Which pressure gives GaCo4Ge3 (Pmc2_1) a lattice parameter c of 4.945 Å, to within 0.002 Å? This is determined by calculations with PBE in CP2K 2026.2. The choice of setting is restricted to 0, 1.5, 3, 4.5 and 6 GPa.

Run 1, at 0 GPa: 4.985 Å. The search moves to 1.5 GPa, because the value is too high and pressure usually shortens the lattice parameters. At 1.5 GPa the result is 4.975 Å. A linear estimate from the last two runs puts the target near 6.0 GPa. The next run is at 6 GPa, the closest setting available, and gives 4.945 Å. This matches the target within tolerance. Three runs in total.